HfNiSn (half-Heusler): setting the lattice parameter a by means of the share of Hf replaced by Zr

To determine the share of Hf replaced by Zr at which HfNiSn (half-Heusler) attains a lattice parameter a of 6.0133 Å, within 0.0010 Å, a series of LDA calculations was carried out in Quantum ESPRESSO. Only the settings 0, 25, 50, 75 and 100 % can be examined, as the runs are restricted to these values.

The value obtained at 0 %, the starting point, is 5.9918 Å. With the first run placed at one end of the range of settings and its result too low, the remaining candidates all lay on one side, and the following run, at 50 %, gave 6.0047 Å. According to a linear estimate from the last two runs, the target lies near 83 %. At 75 %, the nearest setting available, the calculation yields 6.0098 Å. A linear estimate based on the two most recent runs places the target near 92 %, so the next calculation is made at 100 %, the closest available setting. It yields 6.0135 Å. That result falls within the tolerance, which brought the search to an end.

In the table below, the runs described above appear in the sequence in which they were performed.

\begin{tabular}{lr}
\hline
share replaced (\%) & a (Å) \\
\hline
0 & 5.9918 \\
50 & 6.0047 \\
75 & 6.0098 \\
100 & 6.0135 \\
\hline
\end{tabular}